The aim is to find the share of In replaced by Ga at which the lattice parameter a of In5Sb3P2 (Imm2) equals 4.38 Å to within 0.01 Å. I use r2SCAN calculations carried out with VASP 6.6.1. Only the settings 0, 20, 60, 80 and 100 % could be computed, so the answer has to be chosen from among them.

At 0 %, the first calculation yields 4.45 Å. My first result, obtained at one limit of the settings, exceeded the target. With only one direction left to explore, I ran 60 % next and obtained 4.28 Å.

From a linear estimate based on the last two runs, I expect the target near 25 %. I run the closest available setting, 20 %, and obtain 4.38 Å. This matches the target of 4.38 Å within the tolerance, so I stopped the search after three runs.

The table below lists all runs described above, in the order in which I performed them.

\begin{tabular}{lr}
\hline
share replaced (\%) & a (Å) \\
\hline
0 & 4.45 \\
60 & 4.28 \\
20 & 4.38 \\
\hline
\end{tabular}